Identifying a crystal with a prescribed effective hole mass among crystals of four elements

To find a crystal among 12 crystals of four elements whose effective hole mass equals 0.37 mₑ within 0.07 mₑ, we calculated the effective hole mass candidate by candidate using PBEsol+D3(BJ) in SIESTA.

For each candidate, the minimum direct gap obtained in earlier calculations is given in the table below.

| candidate | minimum direct gap (eV) |
|---|---|
| Cs2InBiF6 (Fm-3m) | 1.58 |
| NaZnHBr2 (Pmmm) | 2.44 |
| AlGa2InO6 (Cm) | 2.27 |
| Al4GaAs3P2 (I-4m2) | 1.46 |
| ZnCdAsI (P3m1) | 0.41 |
| Mg2HgTe2Se (I-4m2) | 1.01 |
| Zn2CdHgS4 (P3m1) | 0.80 |
| Cd3HgSe2S2 (Pmm2) | 0.46 |
| Zn2HgTe2Se (I-4m2) | 0.38 |
| Zn3HgSe2S2 (Pmm2) | 0.86 |
| Cs2AgBiF6 (Fm-3m) | 3.30 |
| Rb2LiBiCl6 (P4/mmm) | 1.12 |

Since earlier results for crystals of four elements show that a larger effective hole mass is mostly found where the minimum direct gap is larger, the search was directed accordingly.

The initial calculation, for Rb2LiBiCl6, gives 1.92 mₑ. As the value lies above the target, the search continued with Zn2HgTe2Se, which has a smaller minimum direct gap of 0.38 eV and gives 0.09 mₑ. A straight line through the last two results puts the target at a minimum direct gap of about 0.49 eV. Of those left, Cd3HgSe2S2 comes nearest (0.46 eV), and it gives 0.16 mₑ. The value falls short of the target, and we therefore selected Zn2CdHgS4, whose minimum direct gap of 0.80 eV is larger. Its calculation gives 0.45 mₑ. The search does not yield a crystal with the desired properties. On the basis of the results already in hand and the rule that directed the choice of candidates, such a crystal would have a minimum direct gap from 0.46 eV to 0.80 eV, but none of the untried candidates lies in this range. The nearest approach to it came from Zn2CdHgS4, with 0.45 mₑ.